Which biaxial strain in the (001) plane brings Sr2RuSnO6 (I4/m) to the wanted strain normal to the plane

At which biaxial strain in the (001) plane does Sr2RuSnO6 (I4/m) reach a strain normal to the plane of -1.30 %, within 0.10 %? I worked this out with MACE-MPA-0 calculations in MACE. Runs are possible at -1.6, -0.8, +0.8 and +1.6 % and at no setting in between.

The run at -0.8 % came first, with 0.68 %. With the current value too high, and given that a crystal that is stretched in a plane usually gets thinner across it, the sensible next step was +0.8 %. It produced -0.66 %. Going by a straight line through the last two points, about +1.56 % should hit the target. The nearest setting, +1.6 %, gave -1.29 %. Since that falls inside the tolerance, no further runs were needed. In total it took three runs.